Finding the share of Mg replaced by Be that gives MgTe (wurtzite) a chosen maximum gap near the Fermi level

The task: find the share of Mg replaced by Be at which MgTe (wurtzite) has a maximum gap near the Fermi level of 3.152 eV, give or take 0.006 eV. Calculations with r2SCAN, run in VASP 6.6.1, will answer it. You cannot pick any value you like here. Runs are possible at 0, 4.17, 6.25 and 12.5 %, and at no other settings.

As a first run, we take 4.17 %. This gives 3.140 eV.

This value is below the target, and one point alone does not show the direction to move. A second run at 12.5 % gives 2.869 eV.

That moved away from the target. We therefore switch to the other side and try 0 %, which gives 3.154 eV.

We are now within the tolerance, which ends the search after three runs.

If we interpolate between the runs, the setting for exactly 3.152 eV comes out at about 0.60 %.